# Finding the share of Ga replaced by Al at which Ga2TeSeS (Cc) reaches a chosen transverse speed of sound

Our question concerns Ga2TeSeS (Cc): for which share of Ga replaced by Al is its transverse speed of sound equal to 1.723 km/s, within a tolerance of 0.010 km/s? We answer it by calculation, using SevenNet with SevenNet-0. It should be kept in mind that runs are possible at 25, 50, 75 and 100 % and at no other settings.

We begin at 50 % and obtain 1.827 km/s.

We are above the target, and from one result we cannot yet tell the direction. We therefore calculate at 75 % as well, with the result 1.903 km/s.

If we draw a straight line through the last two runs, it meets the target at roughly 16 %. We therefore take the nearest available setting, 25 %, and obtain 1.728 km/s.

The result meets the target of 1.723 km/s within the tolerance, and no further runs are needed.

All of the calculations described above are gathered below, listed in the order in which they were made.

| share replaced (%) | transverse speed of sound (km/s) |
|---|---|
| 50 | 1.827 |
| 75 | 1.903 |
| 25 | 1.728 |